The question is which of 10 crystals that contain oxygen has a refractive index of 1.822, within 0.020. I calculated the refractive index for one candidate at a time, with SOGGA in VASP 6.6.1.

Earlier calculations give the band gap of each candidate. Here they are:

| candidate | band gap (eV) |
|---|---|
| HfO2 (rutile) | 3.897 |
| Hf3SiO8 (Immm) | 2.672 |
| GeO2 (rutile) | 1.647 |
| YAlO3 (R-3c) | 5.011 |
| TaAgO3 (cubic perovskite) | 1.579 |
| TeO3 (R-3c) | 1.361 |
| SiO2 (rutile) | 5.339 |
| Al2O3 (R-3c) | 5.995 |
| YAl3O6 (R3) | 4.938 |
| ZrHfSiGeO8 (I-4m2) | 4.887 |

Among crystals that contain oxygen, a larger band gap mostly goes with a lower refractive index. That is what earlier results show. It guided my choice here.

GeO2 came first. Its refractive index is 2.094.

The value is too high. Next came HfO2, with a larger band gap of 3.897 eV. That gives 2.178.

With HfO2, the rule of thumb failed. Other factors besides band gap matter here. Since the value is too high, the next candidate should have a larger band gap. We take Al2O3 (5.995 eV) and find 1.815.

So this is the crystal that meets 1.822.